At what biaxial strain in the (10-10) plane does AlCu (R-3m) have a volume per atom of 13.517 Å³, within 0.010 Å³? EAM runs in LAMMPS 22 Jul 2025 are used to find out. At -0.5, 0, +0.5 and +1 % a run is possible, and at no other setting.

Run one: +0.5 %, giving 13.443 Å³.
The value so far is too low. Since stretching a crystal usually gives it more volume, the next setting is +1 %. It gives 13.511 Å³.
That is within the tolerance of the target, so the search ends.